Target: a transverse strain of −0.32 % (within 0.07 %) for FeCoNi5Pt (P4/mmm). The strain along [110] under uniaxial stress is varied and each setting is calculated with PBE in VASP 6.6.1. The answer is limited to the computed settings, which are -2.4, -1.2, +1.2 and +2.4 %.

At +2.4 %, the starting point, the result is −0.70 %. The last result is too low. As a crystal that is stretched in one direction usually shrinks across it, the next candidate is +1.2 %, whose run gives −0.35 %. The result lies within the tolerance, and the search stops here.